Which biaxial strain in the (110) plane gives TiNbPb2O6 (P4/mmm) a density of 8.44 g/cm³, within 0.02 g/cm³? We find out by calculation with LDA in VASP. Runs are available only at 0, +1.2, +2.4 and +3.6 %.

The search starts at 0 %, which gives 8.75 g/cm³. At this point the value is too high. A known fact helps here: stretching a crystal usually lowers its density. It points the search toward +2.4 %. The value for +2.4 % is 8.54 g/cm³.

Fitting a straight line to the last two runs gives about +3.5 %. So the next run is at +3.6 %. It gives 8.43 g/cm³. This meets the target within the tolerance. The search took three runs.

Below, each run appears once, in the order in which it was made.

```
strain (%)  density (g/cm³)
0                      8.75
2.4                    8.54
3.6                    8.43
```